At what pressure does the mean nearest-neighbour distance of Si5GeN8 (R-3m) reach 1.809 Å, within 0.001 Å? Calculations with PBEsol in GPAW 26.7.0 are used to answer this. The available settings are limited to 0, 3, 6, 9 and 12 GPa.

A first calculation at 0 GPa gives 1.822 Å. Given that pressure usually brings the atoms closer together and that the present value is too high, the next run uses 3 GPa. Its result is 1.815 Å. A straight line through the two latest runs meets the target at roughly 5.6 GPa. The next run is therefore at 6 GPa, the nearest available setting, giving 1.809 Å. This meets the target of 1.809 Å within the tolerance, and no further runs are needed.